The question: at which share of Mg replaced by Zn does the lattice parameter c of MgF2 (P4_2/mnm) reach 3.0653 Å, within 0.0040 Å? We answer it with r2SCAN calculations in the unnamed plane-wave code. Runs are possible only at 0, 25, 50, 75 and 100 %.

Starting at 100 % gives 3.1267 Å. The first run used the setting at one end of the range, and its value came out too high. Only settings on one side remain, so 50 % is next. It gives 3.0887 Å. The linear estimate from the last two runs is about 19 %. We take 25 %, the closest available setting. The result is 3.0670 Å. Close enough. The search stops after three runs.